This section finds the thickness of a hydrogen-capped film with (111) faces at which C (diamond) has an ionisation energy of 3.42 eV, within 0.02 eV. The runs use PBEsol in Quantum ESPRESSO 7.5. The geometry of each crystal was relaxed beforehand, using PBE. The available runs are limited to 4.1, 10.3, 16.5 and 22.7 Å.

At 16.5 Å, the first run gives 3.46 eV. This lies above the target. To find the direction, a second run is made at 10.3 Å. The result is 3.59 eV. The value moved away from the target. So the next run is at 22.7 Å, on the other side. It gives 3.41 eV. The result is close enough to the target. The search took three runs.